Rb2S (antifluorite): adjusting biaxial strain in the (001) plane to reach a required band gap

We seek the biaxial strain in the (001) plane for which the calculated band gap of Rb2S (antifluorite) equals 3.653 eV within 0.005 eV. All runs use G0W0@PBE in VASP. The structures were not relaxed with the method used here but were obtained earlier with PBEsol. The setting can take only the values -1.6, -0.8, 0 and +1.6 %, and each run uses one of these.

A first calculation at 0 % gives 3.615 eV. The value is below the target. Since a single point gives no direction, a second run follows at −1.6 %. It gives 3.650 eV. This meets the target of 3.653 eV within the tolerance. The search is complete.